**Selecting from sheets that contain chlorine by energy above the bulk**

The task: find, among 14 sheets that contain chlorine, a crystal whose energy above the bulk equals 0.32 J/m² to within 0.01 J/m². PBE+D3(BJ) calculations in GPAW handle one candidate at a time. From earlier calculations we already know the layer spacing of every candidate. The table collects these values.

| candidate | form | layer spacing (Å) |
|---|---|---|
| ZrHfN2Cl2 | 2 layers | 9.20 |
| MnZnPCl | 3 layers | 6.56 |
| CaCdCl4 | 2 layers | 5.84 |
| TaAsCl | 2 layers | 6.97 |
| Bi4AsTe4Cl | 2 layers | 9.86 |
| LiBiCl4 | 2 layers | 5.95 |
| MgCdCl4 | 2 layers | 5.90 |
| ZnCdCl4 | 2 layers | 5.89 |
| AlGaCl6 | 2 layers | 5.93 |
| ZnCl2 | 4 layers | 5.85 |
| NbBiCl | 3 layers | 7.52 |
| Mg2ZnCl6 | 2 layers | 5.89 |
| TiAsCl | 3 layers | 5.95 |
| Bi4BrCl3O4 | 2 layers | 7.65 |

For sheets that contain chlorine, earlier results link a larger layer spacing mostly to a higher energy above the bulk. We pick candidates with this in mind.

1. The first candidate is AlGaCl6, and its energy above the bulk comes out as 0.18 J/m².
2. Since the value is too low, we choose NbBiCl, with a larger layer spacing of 7.52 Å, and obtain 0.49 J/m².
3. A straight line through the last two results places the target at a layer spacing of about 6.65 Å. Among the remaining candidates, MnZnPCl comes nearest, with 6.56 Å, and gives 0.32 J/m².

The result satisfies the target 0.32 J/m², so the search ends here. It takes three runs.